### Setting the biaxial strain in the (001) plane to reach a chosen in-plane stress in Sr3ZrTi2O9 (P4/mmm)

The task is to set the biaxial strain in the (001) plane so that the in-plane stress of Sr3ZrTi2O9 (P4/mmm) is -6.236 GPa, give or take 1.000 GPa. We use PET-OMAD-S calculations in UPET 0.3.1. Only the following settings are possible for the runs: -3, -1.5, +1.5 and +3 %.

We begin with a run at +3 %. It gives 9.628 GPa.

The result was too high, so the setting had to change. From physics, more stretching needs more tensile stress. This points to -1.5 %, which gave -6.061 GPa.

This result is within the tolerance. The search took two runs in total.